A crystal with a chosen Debye temperature among crystals that contain sulfur

I ask which of 12 crystals that contain sulfur has a Debye temperature of 365.35 K, within 8.00 K, and calculate the Debye temperature for one candidate at a time with PBE in VASP 6.6.1.

The following table collects the mean nearest-neighbour distances of the candidates, taken from earlier calculations.

<table>
<tr><th>candidate</th><th>mean nearest-neighbour distance (Å)</th></tr>
<tr><td>Al3GaS6 (R3)</td><td>2.39</td></tr>
<tr><td>Zn2BeSeS2 (P3m1)</td><td>2.26</td></tr>
<tr><td>Na3SbSe2S2 (Fmm2)</td><td>2.61</td></tr>
<tr><td>CdZnS2 (Pmc2_1)</td><td>2.41</td></tr>
<tr><td>NaLiS (half-Heusler)</td><td>2.69</td></tr>
<tr><td>Mg3Se2S (P3m1)</td><td>2.53</td></tr>
<tr><td>Hf2SN2 (P6_3/mmc)</td><td>2.26</td></tr>
<tr><td>Pb4SeS3 (Pm-3m)</td><td>3.03</td></tr>
<tr><td>Zn4TeSeS2 (P-4m2)</td><td>2.44</td></tr>
<tr><td>Zn2CdHg3S6 (P3m1)</td><td>2.47</td></tr>
<tr><td>Cd2TeS (R3m)</td><td>2.65</td></tr>
<tr><td>CdSnSeS (P4/mmm)</td><td>2.85</td></tr>
</table>

I choose candidates with the help of earlier results for crystals that contain sulfur: in these, the mean nearest-neighbour distance and the Debye temperature mostly move in opposite directions, so a larger mean nearest-neighbour distance points to a lower Debye temperature. I start with Pb4SeS3 and obtain 214.15 K. To bring the value up I take Na3SbSe2S2, whose mean nearest-neighbour distance of 2.61 Å is smaller. It yields 172.87 K. The result for Na3SbSe2S2 moved away from the target, against the rule of thumb, so mean nearest-neighbour distance is not all that counts. I continue the search. Since the result lies below the target, I choose a candidate with a smaller mean nearest-neighbour distance. It is Zn2BeSeS2 (2.26 Å), and the result is 361.85 K. The search is complete after three runs, since this is the crystal sought.